Setting the band gap of Ge2N2O (Cmc2_1) through the choice of share of Ge replaced by Si

Calculations with r2SCAN in VASP determine at which share of Ge replaced by Si the band gap of Ge2N2O (Cmc2_1) reaches 5.65 eV within 0.10 eV. The accessible settings are limited to 0, 25, 50, 75 and 100 %.

We start at 0 %, which gives 3.33 eV.

With the first run at an end of the range and its value too low, the remaining candidates all lie on one side. 25 % comes next and yields 3.86 eV.

The step was in the right direction but too short. Going further, to 75 %, gives 4.86 eV.

The last step went the right way but not far enough, so the next run is at 100 %, further on. It gives 5.63 eV.

This meets the target within tolerance, which ends the search.